Finding the biaxial strain in the (11-20) plane that gives LiHF2 (R-3m) a chosen minimum direct gap

For LiHF2 (R-3m), the task is to find the biaxial strain in the (11-20) plane at which the minimum direct gap equals 9.01 eV to within 0.03 eV. The runs below are rSCAN calculations done in VASP 6.6.1. You may choose only among 0, +1.5, +3 and +4.5 %, since no other settings can be run.

At 0 %, the first run gives a value of 9.36 eV. The first run used a setting at one end of the range, and its value came out too high. Only settings on one side remain, so the next run uses +1.5 %. It gives 9.19 eV. From the last two runs, a linear estimate gives about +3.1 %. The run at +3 %, the nearest setting available, yields 9.01 eV. This meets the tolerance, and the search finishes.

The runs discussed above are gathered in the following table, listed in the order they were carried out.

```
strain (%)  minimum direct gap (eV)
0                              9.36
1.5                            9.19
3                              9.01
```